In this example, the thickness of a film with (110) faces is sought at which the ionisation energy of Sr2SnO4 (Cmce) reaches 5.45 eV, within 0.04 eV. The question is answered by calculations with r2SCAN in the unnamed code. For this question, the settings at which runs can be carried out are 5.2, 7.8, 10.4 and 13 Å, and no others.

To begin with, a calculation is made at 5.2 Å. It gives 4.62 eV. The search was started at an extreme setting, and the result came out too low. Only one direction is left open. With 7.8 Å, the next run yields 5.14 eV.

The value has moved towards the target, but not far enough. So the setting is moved further in the same direction, to 13 Å, where 5.45 eV is obtained. With 5.45 eV at 13 Å, the target of 5.45 eV is met, after three runs in total.